We want to find, among 11 crystals that contain tantalum, a crystal with a formation energy of -0.747 eV/atom, allowing 0.100 eV/atom either way. The formation energy is calculated for one candidate after another with PBE in SIESTA 5.4.2. Before starting, it helps to list what we already know: the mean atomic mass of every candidate.

```
candidate           mean atomic mass (u)
K2TaNbO6 (Fm-3m)                      45
TaAlO4 (I4_1/a)                       45
Ta2AsPO10 (C2)                        45
TaNb2WP4 (R3m)                        84
TaMoN2 (P-6)                          76
Ta10Si3Ge3 (Fmm2)                    132
Ba2LaTaO6 (C2/m)                      69
TaWN2 (P-3m1)                         98
TaNbRe2 (C2/m)                       162
Ta4AlC3 (P6_3/mmc)                    98
TaRu3 (Cu3Au type)                   121
```

Earlier results for crystals that contain tantalum show that those with a higher mean atomic mass mostly have a higher formation energy. We can use this to guide our choice.

First up is TaAlO4, for which we obtain -2.867 eV/atom.

Since the value falls short, we look for a higher mean atomic mass. TaWN2 has 98 u, and its result is -0.760 eV/atom.

We are now close enough to the target of -0.747 eV/atom, and this crystal is the one we wanted.